### Tuning the density of BaSrZrTiO6 (F-43m) by strain along [001] under uniaxial stress

This section determines the strain along [001] under uniaxial stress at which the density of BaSrZrTiO6 (F-43m) reaches 5.51 g/cm³, within 0.01 g/cm³, using rev-vdW-DF2 calculations in CP2K. Runs can be carried out at 0, +1.5, +3 and +4.5 %, and at no other setting.

At 0 %, the initial run gives 5.60 g/cm³. The value obtained so far is too high. Since stretching a crystal usually lowers its density, the next run uses +3 %, which gives 5.51 g/cm³. The target of 5.51 g/cm³ is thereby met within the tolerance, and the search ends after two runs.